We look for the strain along [111] under uniaxial stress that gives InTe (rock salt) a volume per atom of 30.356 Å³, within 0.020 Å³. Each run is an r2SCAN calculation in VASP 6.6.1. You can run the calculation at -2.4, -1.2, 0, +1.2 and +2.4 %, but at no other setting.

The first run is at 0 %. It gives 30.248 Å³. The current value is too low. Because stretching a crystal usually gives it more volume, the next setting is +1.2 %. This run gives 30.362 Å³.

This is close enough to 30.356 Å³. We stop after two runs. If we interpolate between the runs, we get exactly 30.356 Å³ at about +1.14 %.